Which of the crystals that contain aluminium has the wanted formation energy

The target is a formation energy of -0.3945 eV/atom, within 0.0500 eV/atom. The candidates are 13 crystals that contain aluminium. They are calculated one after the other with PBEsol in VASP.

Earlier calculations give the mean nearest-neighbour distance for each candidate. The values are listed below.

| candidate | mean nearest-neighbour distance (Å) |
|---|---|
| GaAl3As4 (Pm) | 2.45 |
| AlInCu3O6 (R3m) | 1.94 |
| AlInB2O6 (R-3) | 1.52 |
| Al5P3N2 (Imm2) | 2.08 |
| AlAg (NiAs type) | 2.77 |
| AlInAs2 (Pmn2_1) | 2.49 |
| Al5Cu (Pmmm) | 2.72 |
| Al5CuRu4 (P-6m2) | 2.54 |
| Al3Ga2P5 (Cm) | 2.36 |
| VAlS3 (R32) | 2.38 |
| Al2Ga3InAs2N4 (P1) | 2.04 |
| Al2Co2Ag (R-3m) | 2.50 |
| TaAlOs2 (Heusler) | 2.67 |

For crystals that contain aluminium, mean nearest-neighbour distance and formation energy mostly rise together in earlier results. A larger mean nearest-neighbour distance thus points to a higher formation energy. This rule is limited to crystals that contain aluminium.

We start with Al5P3N2, which gives -0.7404 eV/atom.

This is too low. The next candidate should have a larger mean nearest-neighbour distance. Al3Ga2P5, at 2.36 Å, gives -0.5031 eV/atom.

Drawing a straight line through the last two points gives a mean nearest-neighbour distance near 2.49 Å. AlInAs2, at 2.49 Å, is the nearest remaining choice. It yields -0.3049 eV/atom.

A linear estimate from the last two results points to a mean nearest-neighbour distance of about 2.43 Å. The closest candidate left is GaAl3As4, with 2.45 Å. Its result is -0.3949 eV/atom.

Its result meets the target of -0.3945 eV/atom. This crystal is the answer.